**Dependence of the minimum optical phonon frequency of MoS2 (single layer) on the biaxial strain in its plane**

To determine the biaxial strain in its plane at which MoS2 (single layer) attains a minimum optical phonon frequency of 276.3 cm⁻¹, within 0.6 cm⁻¹, a series of PET-OMat-S calculations was carried out in UPET 0.3.1. Calculations are available only at 0, +1.2, +2.4 and +3.6 %, so the search is confined to these settings.

Starting at +2.4 %, the calculation gives 265.5 cm⁻¹. The value is too low, but the direction of the required change is not yet known. A calculation at +1.2 % gives 269.9 cm⁻¹. From the last two runs, a linear estimate puts the target at roughly −0.5 %. The closest setting that can be used is 0 %, where the value is 275.9 cm⁻¹. This lies within the tolerance, and the search ended there.